# Search for the share of Ag replaced by K that gives AgBr (rock salt) the wanted Poisson's ratio

Calculations with PET-OMAD-S (UPET 0.3.1) were used to establish which share of Ag replaced by K brings the Poisson's ratio of AgBr (rock salt) to 0.396, with a tolerance of 0.006. At 0, 25, 75 and 100 %, and at no other setting, runs could be performed.

A value of 0.383 is obtained in the first run, at 25 %.

To see which way to move from a value that is too low, the setting is changed to 0 %, where the result is 0.413. The settings 0 % and 25 % are neighbours among those available, and the target of 0.396 lies between their results. Neither result is within the tolerance, however. The closer of the two is 25 %, with 0.383, and a straight line between the two results reaches 0.396 at about 14 %.